Which of 12 crystals that contain bromine has an elastic constant C12 of 81.8 GPa, within 2.0 GPa? This was determined by calculating the elastic constant C12 of one candidate at a time in CP2K 2026.2 with LDA. The following table lists the previously calculated formation energy of each candidate.

```
candidate                   formation energy (eV/atom)
Hg2AsBr (R3m)                                   −0.208
MoAsBr (R3m)                                    −0.323
RbCdBr3 (cubic perovskite)                      −1.490
NaInBr4 (P3m1)                                  −1.137
Ca3AsBr3 (Pm-3m)                                −2.072
Zn2PBr (P-6m2)                                  −0.186
In3Br2Cl (P-6m2)                                −0.841
La2GeBr2 (R-3m)                                 −1.699
RbKIBr (R3m)                                    −1.942
Ca2PBr (P-6m2)                                  −1.507
Ga2PBr (R3m)                                    −0.344
KTlBr2 (P-3m1)                                  −1.525
```

The choice was guided by a trend seen in earlier results for crystals that contain bromine: a higher formation energy mostly comes with a higher elastic constant C12.

1. The first candidate is MoAsBr, for which an elastic constant C12 of 39.7 GPa is obtained.
2. This is too low, so a crystal with a higher formation energy is taken next: Zn2PBr, with a formation energy of −0.186 eV/atom. It gives 81.8 GPa.

This crystal meets the tolerance and is the one that was looked for.